To identify a crystal with an electron affinity of 3.6 eV (tolerance 0.1 eV) among 9 films with (110) faces, PBE+D3 calculations were run in GPAW for one candidate at a time. The geometries used here were taken from earlier relaxations with PBEsol.

The band gap of each candidate, known from earlier calculations, is listed below.

| candidate | crystal structure | film | band gap (eV) |
|---|---|---|---|
| Zn3TeSe2(110) | – | 12 Å, Te at the surface | 1.499 |
| Si2N2O(110) | Cmc2_1 | 9.4 Å | 3.671 |
| SnC(110) | zinc blende | 8.9 Å, H-capped | 1.827 |
| CdTe(110) | zinc blende | 6.9 Å | 1.542 |
| HgS(110) | zinc blende | 18.7 Å | 0.281 |
| ZnSnSbAs(110) | – | 9 Å, As at the surface | 0.307 |
| InAs(110) | zinc blende | 10.7 Å | 0.674 |
| InCuSe2(110) | I-42d | 8.2 Å | 0.677 |
| LiCl(110) | rock salt | 5.4 Å | 4.565 |

Earlier results for films with (110) faces showed that those with a larger band gap mostly had a smaller electron affinity. This guided the choice of candidates.

The initial candidate, Si2N2O(110), gave an electron affinity of 3.0 eV. The next candidate, SnC(110), was chosen for its smaller band gap of 1.827 eV, because the previous value was too low. It gave 2.7 eV. The result for SnC(110) moved away from the target, against the rule of thumb, so the band gap did not determine the outcome by itself. The search continued. As the last result was too low, the search moved to a smaller band gap and took InAs(110) (0.674 eV), giving 4.2 eV. A straight line through the last two results placed the target at a band gap of about 1.135 eV. Of the remaining candidates, Zn3TeSe2(110) came closest (1.499 eV) and gave 3.5 eV. This matched the target of 3.6 eV within the tolerance, so this crystal was the one being looked for.